Question: at which pressure does YAlO3 (R-3) reach a lattice parameter c of 14.3707 Å, to within 0.0100 Å? The answer comes from PET-OMat-S calculations run in UPET 0.3.1. Keep in mind that results exist only at 0, 2, 4 and 8 GPa.

The first run, at 0 GPa, gives 14.5040 Å. So far the result is too high. We know that pressure usually shortens the lattice parameters, so the search moves to 2 GPa. That run gives 14.4377 Å. A straight line through the last two runs reaches the target at about 4.0 GPa. The nearest available setting is 4 GPa, which gives 14.3751 Å. That is within the tolerance, so the search stops here.

The table below lists every run from the text above, from first to last.

```
pressure (GPa)    c (Å)
0               14.5040
2               14.4377
4               14.3751
```